Looking through crystals that contain lithium for a given shear modulus

The question is which of 11 crystals that contain lithium has a shear modulus of 47 GPa, within 2 GPa. The shear modulus is calculated for one candidate at a time with MACE-MPA-0 in MACE 0.3.16. The formation energy of each candidate is known from earlier calculations and is listed below.

```json
[
  {"candidate": "LiAg7O4 (R-3m)", "formation energy (eV/atom)": -0.3783},
  {"candidate": "LiGaS2 (I-42d)", "formation energy (eV/atom)": -1.0387},
  {"candidate": "LiTbBi (half-Heusler)", "formation energy (eV/atom)": -0.4049},
  {"candidate": "NaLiTi2O4 (C2/m)", "formation energy (eV/atom)": -2.6479},
  {"candidate": "BaLi2MgAs2O8 (P-3)", "formation energy (eV/atom)": -2.2043},
  {"candidate": "LiAuGe (P6_3/mmc)", "formation energy (eV/atom)": -0.3849},
  {"candidate": "LiInAgPd (F-43m)", "formation energy (eV/atom)": -0.3971},
  {"candidate": "Li12Bi3Sb (Pm-3m)", "formation energy (eV/atom)": -0.5632},
  {"candidate": "NaLiY2Se4 (C2/m)", "formation energy (eV/atom)": -1.7131},
  {"candidate": "Li3Ga2Ag3 (P-6m2)", "formation energy (eV/atom)": -0.2067},
  {"candidate": "LiHgAs3O6 (R3)", "formation energy (eV/atom)": -1.2145}
]
```

The choice is guided by earlier results for crystals that contain lithium. In these, crystals with a higher formation energy mostly have a lower shear modulus.

LiGaS2 is calculated first and gives 24 GPa.

Too low, so I pick BaLi2MgAs2O8, whose formation energy is lower at −2.2043 eV/atom. Its result is 48 GPa.

That matches the target of 47 GPa, and the search stops after two runs.